Adjusting the biaxial strain in the (10-10) plane to give AlN (wurtzite) a chosen band gap

The question here is at which biaxial strain in the (10-10) plane the band gap of AlN (wurtzite) reaches 4.137 eV, within 0.010 eV. Calculations with PBEsol in GPAW answer it. Keep in mind that we can only run the calculations at -1.6, -0.8, 0, +0.8 and +1.6 %, so the answer has to be one of those settings.

I started at 0 %, which gives 4.076 eV. This is below the target. With only one point it is not clear in which direction to move, so I tried -1.6 % next, which gives 4.182 eV.

A linear estimate from the last two runs suggests -0.92 %. I ran the nearest available setting, -0.8 %, and got 4.132 eV. This result is within the tolerance, which ends the search.